Matching a set minimum direct gap among crystals of three elements

Among 11 crystals of three elements, one with a minimum direct gap of 3.93 eV, within 0.10 eV, is sought. Each candidate gets its own HSE06 calculation in VASP. The crystal structures had been relaxed with PBEsol before these calculations.

Each candidate is listed with its mean atomic mass, which is already known.

| candidate | structure | mean atomic mass (u) |
|---|---|---|
| NaNbO3 | cubic perovskite | 32.78 |
| GaInO3 | R32 | 46.51 |
| AlIn4Sb5 | Imm2 | 109.51 |
| In3AsP2 | P3m1 | 80.22 |
| HfGeO4 | Cmmm | 52.52 |
| Zn3CdS4 | P3m1 | 54.60 |
| LaScO3 | I4/mcm | 46.37 |
| Ca2RuH6 | Fm-3m | 20.81 |
| HfNiSi | half-Heusler | 88.42 |
| Ba2ZnN2 | I4/mmm | 73.61 |
| Hf3Si3N8 | Pm | 52.27 |

In crystals of three elements, mean atomic mass is a useful guide, since earlier results mostly pair a higher mean atomic mass with a smaller minimum direct gap.

1. Starting with In3AsP2: 1.02 eV.
2. That is below the target, so the next candidate should have a lower mean atomic mass: NaNbO3, whose mean atomic mass is 32.78 u. It gives 3.84 eV.

The search ends here, with this crystal as the answer.